I search for the share of Se replaced by S that gives InCuSe2 (I-42d) a volume per atom of 22.46 Å³ (tolerance 0.20 Å³), calculating with r2SCAN+D3(BJ) in the unnamed code. I can only run the calculations at 0, 25, 50, 75 and 100 %.

Starting point: 100 %, giving 20.88 Å³. The first run already sat at an end of the available settings and gave a value that is too low. Only one direction is left to try. I took 50 %, which gives 22.45 Å³. That is inside the tolerance, and I need no further runs.